Calculations with PBE in VASP 6.6.1 are used to determine the share of Hg replaced by Zn at which Mg2Hg2Te3Se (Pmm2) reaches a mean nearest-neighbour distance of 2.66 Å, allowing a deviation of 0.01 Å. Calculations are available only at 0, 25, 50, 75 and 100 %, so the answer can be given only in terms of these settings.

The first run, at 100 %, gives 2.63 Å. With the first run at one end of the range producing a value that was too low, only settings lying on one side were left to examine. Of these, 50 % came next, and the result was 2.66 Å. With this value inside the tolerance, the search is complete, having taken two runs in total.